Which crystal to pick among crystals that contain aluminium for a target band gap

Using PBEsol in Quantum ESPRESSO 7.5, the band gap was calculated for one candidate at a time, to find which of 12 crystals that contain aluminium reaches 1.9 eV, within 0.1 eV. The geometries used here come from an earlier relaxation with PBE, not with the method that produced the tabulated values. The mean atomic mass of every candidate is already known and is listed below.

| candidate | structure | mean atomic mass (u) |
|---|---|---|
| Al3InO6 | Cm | 29 |
| Al2SbAs | R3m | 63 |
| AlGa4N5 | I-4m2 | 38 |
| MgAl4CdO8 | F-43m | 27 |
| ScAl2GaN4 | P4mm | 28 |
| ScAlIn2N4 | P4mm | 45 |
| AlGa4As5 | Cm | 68 |
| Al3GaIn2N6 | Cm | 39 |
| Al2CuAg | Cm | 56 |
| YAlCo3Si | P6/mmm | 53 |
| AlInAs2N4 | P-4m2 | 43 |
| Sc3AlN4 | P-6m2 | 27 |

Among crystals that contain aluminium, a higher mean atomic mass has mostly gone with a smaller band gap in earlier results, and the search uses this. A first calculation for MgAl4CdO8 yields a band gap of 3.4 eV. Above the target, so the search turns to a higher mean atomic mass. For ScAlIn2N4, with a mean atomic mass of 45 u, the result is 0.4 eV. The last two results, joined by a straight line, suggest a mean atomic mass of about 36 u. The nearest candidate still available is AlGa4N5 at 38 u. It gives 1.9 eV. This crystal meets the target of 1.9 eV and is the one we wanted. The search took three runs.